Finding the pressure that gives ZrHfPb2O6 (P4/mmm) a chosen density

The task is to find the pressure at which ZrHfPb2O6 (P4/mmm) has a density of 9.290 g/cm³, give or take 0.020 g/cm³. We use MACE-MPA-0+D3(BJ) in MACE and try one setting after another. Only 0, 3, 6 and 9 GPa are available as settings for the runs, and any answer must be chosen from among them.

The first run is made at 9 GPa and gives a value of 9.428 g/cm³. Since the result so far is too high and since pressure raises the density, the sensible next step is 3 GPa. Running it gives 9.143 g/cm³. The last two runs define a straight line that crosses the target at around 6.1 GPa. At 6 GPa, the closest setting to that, the result is 9.289 g/cm³. This is close enough to 9.290 g/cm³ to count as a match, so no further runs are needed. In total we made three runs.